The question here is which of 12 crystals of two elements has an effective electron mass of 0.196 mₑ, within 0.007 mₑ. The effective electron mass was calculated with PBE+D3(BJ) in SIESTA, for one candidate at a time.

The following table lists the minimum direct gap of each candidate, taken from earlier calculations.

```
candidate     structure  minimum direct gap (eV)
AlN            wurtzite                    4.287
SiO2             rutile                    5.034
MgSe           wurtzite                    2.745
Li2Te      antifluorite                    3.412
Na2Te3             Cmce                    0.643
MgS            wurtzite                    3.515
CdCl2              R-3m                    3.652
BP          zinc blende                    3.441
ZnCl2              R-3m                    4.619
RbBr          rock salt                    4.432
AgCl          rock salt                    3.244
BaCl2          fluorite                    5.954
```

In earlier results for crystals of two elements, the minimum direct gap and the effective electron mass mostly rise together, so that a larger minimum direct gap goes with a larger effective electron mass. We use this to pick candidates.

We started with ZnCl2, which gives 0.372 mₑ. Since the result is too high, we moved to a smaller minimum direct gap and calculated Na2Te3 (0.643 eV), obtaining 0.190 mₑ. This crystal therefore meets the requirement, and no further candidates need to be calculated.